### Which of the crystals that contain oxygen has the density we want

Finding which of the 8 crystals that contain oxygen has a density of 5.82 g/cm³, within 0.20 g/cm³, meant calculating the candidates one after the other, which I did with PBEsol in VASP. I started from the known mean atomic mass of each candidate, listed in the table below.

| candidate | structure | mean atomic mass (u) |
|---|---|---|
| La2MgSnO6 | P4/mmm | 51.68 |
| TiRuPb2O6 | I4/m | 65.93 |
| NaP3H2O9 | P-1 | 17.46 |
| Nd2TeO2 | P-3m1 | 89.62 |
| Mn4S5O3 | Pm | 35.67 |
| Ag4WMoO8 | F-43m | 59.95 |
| InCuSiO4 | I2_12_12_1 | 38.64 |
| Si3GeN4O2 | P1 | 24.49 |

Among crystals that contain oxygen, a higher mean atomic mass has mostly gone with a higher density in earlier results, which helped decide which candidate to try.

For TiRuPb2O6, the first one I calculated, the result was 9.07 g/cm³. To bring the value down, the next candidate needed a lower mean atomic mass, so I took Mn4S5O3 (35.67 u), which gave 4.20 g/cm³. The last two results, joined by a straight line, point to a mean atomic mass of about 45.74 u. Among the remaining crystals La2MgSnO6 is closest, with 51.68 u, and it gave 6.79 g/cm³. A linear estimate from the last two results gives a mean atomic mass of roughly 45.68 u, so I took InCuSiO4, the nearest of those left at 38.64 u, and got 5.21 g/cm³. The short answer is that we did not find it. Everything we have computed points to a mean atomic mass between 38.64 u and 51.68 u, and the rule guiding the search says the same, yet no remaining candidate sits in that interval. Across all four runs, the result that came closest was that of InCuSiO4, with 5.21 g/cm³.